Screening films with (10-11) faces for a target value of the minimum direct gap

From 11 films with (10-11) faces, a crystal is to be identified whose minimum direct gap is 3.269 eV, within 0.100 eV. The minimum direct gap is obtained one candidate at a time from r2SCAN calculations in the unnamed plane-wave code. The table below lists the mean nearest-neighbour distance of each candidate, as obtained in earlier calculations.

| candidate | crystal structure | film | mean nearest-neighbour distance (Å) |
|---|---|---|---|
| Ag6TeO6(10-11) | R-3 | 10.0 Å | 2.06 |
| KSbO3(10-11) | R-3 | 18.2 Å | 2.10 |
| Li2Nb2SeO5(10-11) | – | 9 Å, Se at the surface | 1.96 |
| Li2Nb2SO5(10-11) | – | 9 Å, S at the surface | 1.94 |
| Zr2Ge4SO11(10-11) | – | 12 Å, S at the surface | 1.89 |
| BaCd2As2(10-11) | P-3m1 | 6.9 Å | 2.74 |
| Zr2Ge4SeO11(10-11) | – | 12 Å, Se at the surface | 1.90 |
| MgZn2N2(10-11) | P-3m1 | 7.7 Å | 2.07 |
| SrMg2As2(10-11) | P-3m1 | 16.9 Å | 2.75 |
| Sc2O3(10-11) | P-3m1 | 10.3 Å | 1.98 |
| TiZnO3(10-11) | R-3 | 12.5 Å | 1.87 |

Among films with (10-11) faces, the minimum direct gap has in earlier results mostly fallen as the mean nearest-neighbour distance rises, and the search is guided accordingly.

The first candidate is Ag6TeO6(10-11), whose minimum direct gap comes out as 0.532 eV. To raise the result, the search moves to a smaller mean nearest-neighbour distance: TiZnO3(10-11), with 1.87 Å, gives 3.284 eV. As this agrees with the target value of 3.269 eV within the tolerance, this crystal is the one sought.